PbTe (NiAs type): strain along [0001] under uniaxial stress required for a given reflectance at 589 nm

Objective: a reflectance at 589 nm of 59.2 % ± 0.1 % for PbTe (NiAs type), reached by adjusting the strain along [0001] under uniaxial stress. Method: r2SCAN, run in VASP. Only -2, -1, 0, +1 and +2 % are available as settings for the runs.

The initial calculation is made at 0 % and returns 58.8 %. The result lies below the target. A second run at -1 % is made to find the direction and yields 58.5 %. A straight line through the last two runs reaches the target at about +1.3 %. The nearest available setting, +1 %, gives 59.0 %. Fitting a straight line to the last two results puts the target near +1.8 %. A run at +2 %, the nearest available setting, yields 59.2 %. This is within tolerance of the target, and the search ends.